### Finding the pressure that gives AlB3As4 (Imm2) a chosen density

The question is which pressure brings the density of AlB3As4 (Imm2) to 4.840 g/cm³, within 0.010 g/cm³. Calculations with r2SCAN+D3(BJ) in VASP answer it. The available settings are 0, 1.5, 3 and 4.5 GPa. No others can be run.

At 0 GPa, the first result is 4.741 g/cm³.

So far the result is too low. Since pressure raises the density, the next setting is 1.5 GPa. It gave 4.811 g/cm³.

The direction was right, the step too short. So the search continues to 3 GPa. The result is 4.880 g/cm³.

The search ends without a match. The target of 4.840 g/cm³ lies between the results for 1.5 GPa and 3 GPa. Both results fall outside the tolerance. 1.5 GPa comes closest, with 4.811 g/cm³. Linear interpolation puts the target at about 2.1 GPa.